## SiGe2Sn (Cm) and biaxial strain in the (001) plane: a step-by-step search for a wanted mean nearest-neighbour distance

The task is to find the biaxial strain in the (001) plane at which SiGe2Sn (Cm) has a mean nearest-neighbour distance of 2.4647 Å, give or take 0.0020 Å. We use r2SCAN in VASP 6.6.1 and try one setting after another. Only -1, 0, +1 and +2 % are available as settings for the runs, and any answer must be chosen from among them.

A first run at −1 % gives us 2.4494 Å.

With a value that is too low, we can use what physics tells us to pick the next setting. In this case stretching a crystal usually moves its atoms apart, which points toward 0 %, and that setting gives 2.4597 Å.

The value moved toward the target without reaching it, so we take a further step to +1 %. The result is 2.4693 Å.

The target 2.4647 Å lies between the results for 0 % and +1 %, which are neighbouring settings, yet neither result falls within the tolerance. The closer of the two is +1 %, with 2.4693 Å. A straight line between the two results would reach the target at about +0.5 %.

For reference, here are all of these runs again, in the order they were made.

```
strain (%)  mean nearest-neighbour distance (Å)
−1                                       2.4494
0                                        2.4597
1                                        2.4693
```